**Finding the biaxial strain in the (0001) plane that gives Ti3Bi (P6_3/mmc) the wanted mean nearest-neighbour distance**

Which biaxial strain in the (0001) plane gives Ti3Bi (P6_3/mmc) a mean nearest-neighbour distance of 2.840 Å, within 0.004 Å? Calculations with PBE in Quantum ESPRESSO 7.5 settle this. Only -2, -1, 0, +1 and +2 % are available as settings for the runs.

We begin with 0 %, which gives 2.885 Å. The current value is too high. Physics tells us that stretching a crystal usually moves its atoms apart. On that basis we pick -2 % next and get 2.842 Å. The result falls within the tolerance, and we stop after two runs.